The aim is to find the strain along the line at right angles to a shortest lattice vector under uniaxial stress at which ZrSe2 (single layer) has a film height of 3.14 Å, to within 0.01 Å. Calculations were performed with PBEsol using GPAW. Calculations are available only at the following settings: 0, +1.5, +3 and +6 %.

The search begins at 0 %, where the result is 3.16 Å. The search began at the end of the range of settings. That result exceeded the target, which leaves settings in only one direction. Accordingly, +3 % followed, with a result of 3.12 Å. A linear estimate from the last two results places the target near +1.5 %. The closest setting, +1.5 %, gives 3.14 Å. This value lies within the tolerance of the target, and the search stops after three runs.